For Mg3GeO4 (Cm), the band gap should reach 1.994 eV, give or take 0.010 eV. The setting varied is the biaxial strain in the (010) plane, and each run uses LDA in CP2K. Before these calculations, all structures had been relaxed with rev-vdW-DF2. Runs are available only at the following settings: -3, -1.5, 0, +1.5 and +3 %.

At +1.5 %, the starting point, the result is 1.855 eV. The result falls short of the target. A second run at 0 % is needed to see which way to go, and it gives 1.929 eV. A linear estimate based on the last two runs suggests -1.3 %. Since -1.5 % is the nearest setting available, that is where the next run goes. It gives 2.000 eV. That falls within the tolerance, which completes the search in three runs.